This experiment determines, with r2SCAN in the unnamed code, the biaxial strain in the (001) plane at which NiB (Cmcm) has a minimum optical phonon frequency within 0.7 cm⁻¹ of 200.9 cm⁻¹. No setting other than 0, +1, +2 and +3 % can be used in the runs.

At 0 % the first result is 204.4 cm⁻¹. The first run used an end setting of the range and its result was too high, so only settings on one side remain. The next is +2 %, which gives 196.1 cm⁻¹. Drawing a straight line through the two latest results puts the target near +0.8 %, so the next run is at +1 %. It gives 200.6 cm⁻¹. With this result inside the tolerance, the search is concluded.